I tried to identify which of 14 crystals of space group Pmm2 that contain tungsten has a Debye temperature matching 353.6 K within 10.0 K. For this I ran PET-MAD-S 1.6 calculations in UPET, one candidate at a time. The candidates and their known mean atomic mass are given in the following table.

```
candidate  mean atomic mass (u)
TiWGe2                       94
ZrWC2                        75
VWC2                         65
TaWMo2As4                   107
TiWC2                        64
NbWSiC                       79
VWSiC                        69
W3MoSi7Ge                    76
Hf2WMoSi4                    94
TiIr4RuW2                   161
WMoSiC                       80
Nb3Al2W3                    111
ZrWS2                        85
TiWSi2                       72
```

Among crystals of space group Pmm2 that contain tungsten, a higher mean atomic mass mostly goes with a lower Debye temperature, according to earlier results. This helped me decide which candidate to try.

The search started with W3MoSi7Ge, whose Debye temperature turned out to be 586.1 K. The value was too high. I therefore picked Nb3Al2W3, with a higher mean atomic mass of 111 u, and got 394.5 K. To bring the result down, I went to TiIr4RuW2, which has a higher mean atomic mass (161 u). Its result was 349.8 K. That meets the target of 353.6 K within the tolerance, so this is the crystal I wanted, found after three runs.